For 14 crystals of two elements, the question is which one reaches a density of 4.1 g/cm³ within 0.3 g/cm³. One candidate after another is calculated with r2SCAN, using the unnamed plane-wave code. Known values of the mean atomic mass for all candidates appear in the table below.

```
candidate  structure  mean atomic mass (u)
TiAl3           I4mm                 32.20
PbF2            Pnma                 81.73
PbSe        P6_3/mmc                143.09
SiO2            Imma                 20.03
Ta4N5           I4/m                 88.20
KI          P6_3/mmc                 83.00
MoS2        fluorite                 53.36
MgB        CsCl type                 17.56
FeP        rock salt                 43.41
AlSn         WC type                 72.85
ZrO2          P2_1/c                 41.07
Ca3P2          P-3m1                 36.44
HgS        rock salt                116.33
Ga2Si3         P-3m1                 44.74
```

Among crystals of two elements, a higher mean atomic mass has mostly gone with a higher density in earlier results. The choice of candidate follows this.

The search starts with Ta4N5, whose density is found to be 13.1 g/cm³.

This is too high, so a crystal with a lower mean atomic mass comes next: SiO2, whose mean atomic mass is 20.03 u. It gives 1.8 g/cm³.

According to a linear estimate from the last two results, the target corresponds to a mean atomic mass of about 33.91 u. The nearest remaining candidate is TiAl3, at 32.20 u, which yields 3.4 g/cm³.

The last two results, on a straight line, point to a mean atomic mass near 37.52 u. Among the candidates not yet calculated, Ca3P2 (36.44 u) lies nearest and gives 2.3 g/cm³.

For Ca3P2, the result departs from the target instead of approaching it, so the mean atomic mass alone does not decide the outcome. The search goes on. Because the last result is too low, MoS2 is chosen next for its higher mean atomic mass, 53.36 u. It yields 5.3 g/cm³.

A linear estimate puts the target at a mean atomic mass of about 46.59 u. Of the remaining crystals, Ga2Si3 is nearest, at 44.74 u, and it yields 4.1 g/cm³.

This crystal is therefore the one sought, and the search ends.